# Finding the biaxial strain in the (001) plane that gives Cd4Te2SeS (Pm) the wanted volume per atom

I want to find the biaxial strain in the (001) plane at which Cd4Te2SeS (Pm) has a volume per atom of 29.221 Å³, to within 0.070 Å³. The runs use PBEsol in GPAW 26.7.0. For reference, the settings that can be run are -2.4, -1.2, 0, +1.2 and +2.4 %. Values in between cannot be computed directly.

At +2.4 % the result is 30.583 Å³. The value so far is too high. Since stretching a crystal usually gives it more volume, the next run moves to +1.2 %, which gives 30.255 Å³. From the last two runs, a linear estimate gives -2.6 %. The closest setting available is -2.4 %, and it gives 29.265 Å³. This meets the target of 29.221 Å³ within the tolerance, which ends the search.

For reference, here are all of these runs in the order they were carried out.

```
strain (%)  volume per atom (Å³)
2.4                       30.583
1.2                       30.255
-2.4                      29.265
```